## Setting biaxial strain in the (001) plane to reach a given volume per atom in GaN (zinc blende)

Search over biaxial strain in the (001) plane for GaN (zinc blende). Goal: volume per atom = 11.922 Å³ within 0.010 Å³. Runs: MACE-MPA-0, MACE. Runs are available only at 0, +0.8, +1.6 and +2.4 %.

First run at 0 % gives 11.680 Å³. +1.6 % was chosen next because stretching a crystal usually gives it more volume and the value so far is too low. It gives 11.845 Å³.

From a linear fit to the last two runs, target near +2.35 %. Closest setting +2.4 % gives 11.921 Å³. This is within the tolerance around the target of 11.922 Å³, so the search ends here after three runs.